The density of Si2GeSnO8 (Immm) is to be brought to 5.684 g/cm³, within 0.010 g/cm³, by choosing the pressure. PBEsol calculations in VASP are used. Calculations are available only at 0, 3, 6, 9 and 12 GPa.

A first calculation at 0 GPa yields 5.583 g/cm³. The last result was too low. In general, pressure raises the density. This led to 3 GPa as the next setting, with a result of 5.650 g/cm³. The target is still further on. The next run is made at 6 GPa. It gives 5.715 g/cm³. The search found no setting within the tolerance. The target of 5.684 g/cm³ falls between the results for 3 GPa and 6 GPa. No setting lies between these two. The best result is that for 6 GPa, 5.715 g/cm³. A linear estimate puts the target at about 4.6 GPa.